We ask at which biaxial strain in the (100) plane the density of NbPd3 (I4/mmm) reaches 10.859 g/cm³, within 0.010 g/cm³, and answer with PBE calculations in VASP 6.6.1. Runs are available at -1.6, -0.8, 0, +0.8 and +1.6 % and at no other setting.

A first calculation at 0 % gives 10.984 g/cm³. With the value too high, the study turns to the side that the physics favours, because stretching a crystal usually lowers its density. It runs +0.8 % and obtains 10.919 g/cm³. The linear estimate from the last two runs points to about +1.54 %, so we run at +1.6 %, the closest available setting. It yields 10.855 g/cm³. That meets the target of 10.859 g/cm³ within the tolerance, and the search stops after three runs.